## Point defects in crystals that contain scandium with a chosen substitution energy

Search among 12 point defects in crystals that contain scandium for a substitution energy of 2.943 eV, within 0.200 eV. Each substitution energy is calculated separately, with PET-OMat-S in UPET 0.3.1. Below is the change in volume per atom for each candidate, taken from earlier calculations.

```
candidate   crystal structure                      defect  change in volume (%)
Y3Sc4N7                   R3m  Sr-doped, cell of 42 atoms                  1.19
Sc2AlGaO6                  R3  Sn-doped, cell of 40 atoms                  1.38
Sc4Ir7Si6               Im-3m  Al-doped, cell of 34 atoms                  0.42
NaLaScNbO6               C2/m  Ba-doped, cell of 40 atoms                  1.21
Sc2O3                    C2/m  Cd-doped, cell of 45 atoms                  1.59
ScS                 rock salt  Bi-doped, cell of 54 atoms                  2.97
YSc3O6                     R3  Ti-doped, cell of 40 atoms                 -0.52
YScAl4N6                   Cm   S-doped, cell of 36 atoms                  3.16
ScAl5N6                  C2/m   C-doped, cell of 36 atoms                  1.09
LuSc3N4                  R-3m  Zr-doped, cell of 32 atoms                  0.26
ScGa2InO6               P-3m1  Zn-doped, cell of 30 atoms                  0.93
ScTaFe2               Heusler  Ni-doped, cell of 32 atoms                  0.29
```

Earlier data on point defects in crystals that contain scandium help here. Those with a larger change in volume per atom tend to have a higher substitution energy. So the change in volume per atom points to the next candidate. The first candidate is Ni-doped ScTaFe2. Its substitution energy comes out at -0.001 eV. The result is below the target. So the next pick is Sn-doped Sc2AlGaO6, with a larger change in volume per atom of 1.38 %. It gives 1.460 eV. Too low. Next comes a crystal with a larger change in volume per atom, Cd-doped Sc2O3 (1.59 %). Result: 7.074 eV. After three runs, no crystal was found. The wanted crystal should have a change in volume per atom from 1.38 % to 1.59 %. This follows from the results and from the rule that guided the search. None of the remaining candidates falls in that window. The nearest value came from Sn-doped Sc2AlGaO6: 1.460 eV.